Our question is this: which pressure brings the lattice parameter a of CoS2 (Pa-3) to 5.442 Å, to within 0.002 Å? To find out, we run calculations with MACE-MPA-0 in MACE 0.3.16. We can only run the calculations at the following settings: 0, 1.5, 3 and 4.5 GPa. Values in between are not available.

We start at 0 GPa and get 5.458 Å.

Our result is too high, so we need to move the setting. We know that pressure usually shortens the lattice parameters. That points us to 1.5 GPa, which gives 5.441 Å.

Good, that lies within the tolerance of the target value. The search ends here.